## Hunting for a particular minimum direct gap among films with (010) faces

Which of 13 films with (010) faces has a minimum direct gap of 3.14 eV, to within 0.10 eV? To find out, the minimum direct gap is calculated for one candidate at a time with PBEsol in Quantum ESPRESSO 7.5. For each candidate, the mean nearest-neighbour distance has already been calculated. Those values are as follows.

```
candidate         crystal structure    film  mean nearest-neighbour distance (Å)
Al3SbAs2(010)                  Imm2  18.6 Å                               2.4864
Li3Al2GaO6(010)                C2/m   8.5 Å                               1.8896
GaPN2O(010)                      Cm  13.2 Å                               1.6419
CsSO2F(010)                    Pnma   6.3 Å                               1.8627
Si2GeC(010)                      Cm   6.8 Å                               1.9714
AuBiO3(010)                    Ama2  13.2 Å                               2.0337
Sr2CuO3(010)                   Immm   7.8 Å                               2.0814
MgZn2Cd2Te5(010)               Imm2   6.7 Å                               2.6772
Sc3AlInN5(010)                 Imm2   9.0 Å                               2.1523
Al3Sb2As(010)                  Imm2  19.1 Å                               2.5305
Hg5Te4Se(010)                    Cm   9.1 Å                               2.7064
GaIn3N4(010)                     Cm   8.6 Å                               2.0131
LiYO2(010)                   P2_1/c   6.1 Å                               1.9434
```

The choice is guided by what earlier results show for films with (010) faces: those with a larger mean nearest-neighbour distance mostly have a smaller minimum direct gap.

1. First up is Al3Sb2As(010): its minimum direct gap comes out at 0.98 eV.
2. Too low, so we turn to a smaller mean nearest-neighbour distance, choosing Si2GeC(010) (1.9714 Å), which gives 0.43 eV.
3. Contrary to the rule of thumb, Si2GeC(010) takes us further from the target, a reminder that the mean nearest-neighbour distance is not the whole story. We carry on. To bring the value up, the next choice has a smaller mean nearest-neighbour distance: GaPN2O(010), at 1.6419 Å, giving 3.09 eV.

That settles it: this is the crystal that meets the target of 3.14 eV.